The task is to pick, from 13 crystals that contain mercury, a crystal with a longitudinal speed of sound of 5.022 km/s within 0.100 km/s. We calculate the longitudinal speed of sound with MACE-MPA-0 in MACE 0.3.16, one candidate at a time.

We begin from the mean nearest-neighbour distance of each candidate, known from earlier calculations and shown in the table below.

```
candidate,structure,mean nearest-neighbour distance (Å)
Mg2In2HgPb,Pm,3.102
SrHg,CsCl type,3.492
Zn3HgSe4,Cm,2.515
Al2In2CdHgO8,Pm,2.020
ZnHgSeS,Pmm2,2.472
Hg2SeS,R-3m,2.835
Ba2ZnHgO4,P4/mmm,2.198
Li4HgRh2Pb,R3m,2.709
Hg4Pd5,I4/mmm,2.808
Hf4Hg3SnO12,Im-3,2.172
Cu2HgSiSe4,I-42m,2.410
CdHg3Te3S,Pmm2,2.748
Hg4Te2SeS,R3m,2.729
```

Since earlier results for crystals that contain mercury show that a larger mean nearest-neighbour distance mostly goes with a lower longitudinal speed of sound, this trend serves as a guide in the search.

A first calculation for Hg2SeS yields a longitudinal speed of sound of 3.034 km/s. Since the result is too low, we move to Al2In2CdHgO8, whose mean nearest-neighbour distance of 2.020 Å is smaller. Its result is 5.305 km/s. From a linear estimate based on the last two candidates, a mean nearest-neighbour distance of about 2.122 Å should meet the target. The nearest remaining crystal is Hf4Hg3SnO12, with 2.172 Å, and its result is 4.987 km/s. This is the crystal we wanted, and the search ended after three runs.